This entry seeks the share of Sb replaced by As at which MnSb (NiAs type) has a density of 7.216 g/cm³. A deviation of 0.020 g/cm³ is accepted. The runs use PBE in VASP. Runs are available only at the following settings: 0, 25, 50, 75 and 100 %.

At 25 % the result is 7.088 g/cm³.

This falls short of the target. A second setting is tried to see the trend. At 50 % the result is 7.060 g/cm³.

The last step went the wrong way. The next run is on the other side, at 0 %. It gives 7.221 g/cm³.

This is close enough to the target. No further runs are needed.

The following table records each run described above, from first to last.

| share replaced (%) | density (g/cm³) |
|---|---|
| 25 | 7.088 |
| 50 | 7.060 |
| 0 | 7.221 |